Calculations with r2SCAN in the unnamed plane-wave code were used to determine the pressure at which the phonon-limited resistivity at 300 K of TiN (rock salt) reaches 15.98 μΩ cm, within 0.07 μΩ cm. No settings other than 0, 1.5, 3 and 4.5 GPa were considered in the calculations.

The first run, at 0 GPa, gives 16.90 μΩ cm.

The extreme setting used first gave too high a value. Consequently, only the settings on one side were left to be tried, and the run with 3 GPa followed, yielding 16.00 μΩ cm. The target 15.98 μΩ cm is thereby reached within the tolerance, and no further runs were made.